At which biaxial strain in the (001) plane does the Fermi velocity of Al (fcc) come to 14.845 ×10⁵ m/s? The tolerance is 0.004 ×10⁵ m/s. Runs are done with PBEsol+D3(BJ) in Quantum ESPRESSO. The choice is limited to -1, 0, +1 and +2 %. Runs at other settings are not possible.

Starting point: -1 %. Result: 14.833 ×10⁵ m/s. Run one was at an extreme setting. The value was below the target. Only one direction is left to search. +1 % was tried next. Result: 14.845 ×10⁵ m/s. This is within the tolerance. The search ends here.